### Tuning the lattice parameter a of Mo3SeS5 (Cm) by share of S replaced by Cl

At which share of S replaced by Cl does Mo3SeS5 (Cm) reach a lattice parameter a of 12.2515 Å, within 0.0060 Å? We answer this with PBE+D3(BJ) calculations in GPAW. We can run at 0, 6.67, 10 and 20 % only.

At 0 %, the first result is 12.2362 Å.

Starting from an extreme setting left just one direction open once the first value proved too low. Next in line is 10 %, which yields 12.3030 Å.

The target lies between the results at 0 % and 10 %, so the next run is at 6.67 %. It gives 12.2684 Å.

Among the available settings, none meets 12.2515 Å within the tolerance. The two neighbours 0 % and 6.67 % enclose it, with 0 % closest at 12.2362 Å. Linear interpolation between their results gives about 3.2 %.